We want the biaxial strain in the plane normal to [001] that brings the shortest interatomic distance of Na2S (antifluorite) to 2.784 Å, give or take 0.004 Å. Calculations with PBEsol, run in the unnamed code, are used to find it. For reference, the available settings are -3, -1.5, -1, -0.5, 0, +0.5, +1.5, +2, +2.5 and +3 %, and no others.

A first calculation at 0 % comes out at 2.815 Å. Current result too high. Physically, stretching a crystal usually moves its atoms apart. That points towards -1.5 %, which returns 2.796 Å. The last two runs, joined by a straight line, point to roughly -2.45 %. Running at -3 %, the nearest available, gives 2.777 Å. Closing this one unmatched. -3 % is the closest result (2.777 Å), but like its neighbour it sits outside the tolerance. Since 2.784 Å lies between the results for -3 % and -1.5 %, a straight-line estimate puts it at about -2.45 %.

Summary of the runs, in chronological order:

```
strain (%)  shortest distance (Å)
0                           2.815
-1.5                        2.796
-3                          2.777
```